## Which of the crystals of space group Cmmm has the wanted volume per atom

This section searches 10 crystals of space group Cmmm for a volume per atom of 14.54 Å³, with a tolerance of 0.20 Å³. The calculations use r2SCAN-L in VASP and proceed candidate by candidate. We know the mean atomic mass of all candidates beforehand. It is given in the table.

\begin{tabular}{lr}
\hline
candidate & mean atomic mass (u) \\
\hline
Y3TiN4 & 46.33 \\
Pt3Rh & 172.04 \\
VMo & 73.45 \\
Y3HfN4 & 62.65 \\
NbW & 138.37 \\
Y3ZrN4 & 51.75 \\
Ti2SiGe & 49.11 \\
CuPt3 & 162.20 \\
Co2IrSn3 & 111.04 \\
Si3SnO8 & 27.58 \\
\hline
\end{tabular}

Among crystals of space group Cmmm, a higher mean atomic mass has mostly gone with a larger volume per atom in earlier results. The search uses this to choose among the candidates.

For Y3ZrN4, the first candidate, the calculation yields 13.79 Å³. This is too low, so a crystal with a higher mean atomic mass comes next. It is Y3HfN4, with a mean atomic mass of 62.65 u, and it gives 13.62 Å³. For Y3HfN4, the value moved the wrong way. So the mean atomic mass does not decide the matter alone. The search proceeds. The next candidate, VMo, has a higher mean atomic mass of 73.45 u, since the last result was too low. It gives 14.56 Å³. The tolerance is satisfied. The search ends with this crystal.